## Solution sheet: biaxial strain in the (0001) plane and the density of SnSeS (P3m1)

Goal: the biaxial strain in the (0001) plane where SnSeS (P3m1)'s density comes to 5.280 g/cm³, within 0.008 g/cm³. Calculations are done with PBE+D3(BJ) in GPAW. The available settings are -1.6, -0.8, 0, +0.8 and +1.6 %, and no others.

The first run is at 0 %. It gives 5.315 g/cm³.

The value so far is too high. We know that stretching a crystal usually lowers its density. So the next setting is +0.8 %. It gives 5.275 g/cm³.

This meets the target 5.280 g/cm³. No further runs are needed.

Between the runs, the value would be exactly 5.280 g/cm³ at about +0.700 %.